At which pressure does the mean nearest-neighbour distance of LiF (rock salt) reach 1.9553 Å, within 0.0030 Å? We answer this with r2SCAN calculations in VASP 6.6.1. We can run the calculation at 0, 2.5, 5, 7.5 and 10 GPa, but not at any other setting.

We start at 0 GPa and obtain 1.9894 Å.

Setting 2.5 GPa is tried next and gives 1.9708 Å. The choice follows from the last result being too high, since pressure usually brings the atoms closer together.

The straight line through the last two results meets the target at roughly 4.6 GPa. Running at the nearest setting, 5 GPa, gives 1.9534 Å.

That meets the target of 1.9553 Å within the tolerance. The search ends after three runs.